The volume per atom of Pt3Ir5WMo7 (Pm) is to be brought to 14.908 Å³, within 0.010 Å³, by choosing the strain along [001] under uniaxial stress. Calculations use r2SCAN+rVV10 in VASP. Only the settings -1, 0, +1 and +2 % are available for calculation.

The search starts at -1 %, which gives 14.776 Å³. The last result was too low. The relevant physical fact is that stretching a crystal usually gives it more volume. Accordingly, 0 % was chosen next. This run gave 14.843 Å³. A straight line through the last two runs reaches the target at about +1.0 %. The nearest available setting is +1 %, which gives 14.914 Å³. This result matches the target of 14.908 Å³ within the tolerance. The search ends here, after three runs.

The table below summarizes the runs described above in their original sequence.

```
strain (%)	volume per atom (Å³)
-1	14.776
0	14.843
1	14.914
```